For 13 crystals with the cubic perovskite structure, the transverse speed of sound is computed candidate by candidate with r2SCAN in the unnamed plane-wave code until one reaches 4.0 km/s within 0.1 km/s.

The candidates and their known mean atomic mass:

| candidate | mean atomic mass (u) |
|---|---|
| RbSnI3 | 117.0 |
| CsPbI3 | 144.2 |
| BaRuO3 | 57.3 |
| RbPbI3 | 134.7 |
| RbGeI3 | 107.8 |
| TiGeO3 | 33.7 |
| RbCdF3 | 51.0 |
| RbMnF3 | 39.5 |
| NaSbO3 | 38.5 |
| NaMgF3 | 20.9 |
| NbPbO3 | 69.6 |
| AlInO3 | 38.0 |
| CsPbCl3 | 89.3 |

Among crystals with the cubic perovskite structure, previous calculations indicate that those with a higher mean atomic mass mostly have a lower transverse speed of sound, which is used to select the next candidate.

For RbSnI3, the first candidate, the calculated transverse speed of sound is 1.4 km/s. The result is too low. Next is a crystal with a lower mean atomic mass: TiGeO3, with 33.7 u. It gives 4.3 km/s. The last two points, taken as linear, give a mean atomic mass of about 42.3 u for the target. The nearest remaining candidate, RbMnF3 with 39.5 u, gives 2.8 km/s. The value falls short of the target. AlInO3, whose mean atomic mass is lower at 38.0 u, is calculated next. It gives 4.0 km/s. This crystal meets the criterion. The search ends after four runs.